## Finding the right pressure for a chosen density in LaCoO3 (cubic perovskite)

At which pressure does the density of LaCoO3 (cubic perovskite) reach 7.68 g/cm³, within 0.01 g/cm³? Calculations with PBEsol in VASP 6.6.1 can answer this. Runs were possible at a fixed set of settings only. These were 0, 1.5, 3 and 6 GPa.

The search begins at 0 GPa, with a result of 7.58 g/cm³.

The current value is too low. Here the physics helps, since pressure raises the density. The next setting is therefore 1.5 GPa. It gives 7.63 g/cm³.

Draw a straight line through the last two points. It reaches the target near 3.0 GPa. At 3 GPa, the nearest option, the result is 7.68 g/cm³.

This is close enough to the target of 7.68 g/cm³. The search stops after three runs.